At what pressure does the band gap of BP (wurtzite) come to 2.551 eV, within 0.020 eV? Calculations with B3LYP in PySCF answer this. The crystal structures had been relaxed beforehand with PBEsol. The available settings are limited to 0, 4, 8 and 16 GPa.

Starting at 4 GPa, the result is 2.446 eV. That is too low, and a single run doesn't tell us which way to go, so a second run is made at 8 GPa. It gives 2.348 eV. A linear estimate from the last two runs points to about -0.3 GPa. The nearest setting we can use is 0 GPa, and it gives 2.549 eV. This is close enough to the target, and no further runs are needed.